For SiO2 (P3_121), we searched for the thickness of a film with (0001) faces that brings the electron affinity to 4.064 eV, allowing a deviation of 0.006 eV, using HSE06@PBE as implemented in GPAW 26.7.0. All structures were taken from an earlier relaxation with PBEsol. Runs are available at 7.3, 9.1, 10.9 and 12.7 Å and at no other settings.

The first run, at 7.3 Å, gives 4.338 eV.

Because the first run was already at a limit of the range and came out too high, the remaining choices all fall on one side. 9.1 Å was next in line and produced 4.106 eV.

The direction was right, but the step was too small. A run at 10.9 Å gives 4.061 eV.

The result falls within the tolerance, so this setting is the one we keep.

The following table brings together each of these runs in the order they were made.

| thickness (Å) | electron affinity (eV) |
|---|---|
| 7.3 | 4.338 |
| 9.1 | 4.106 |
| 10.9 | 4.061 |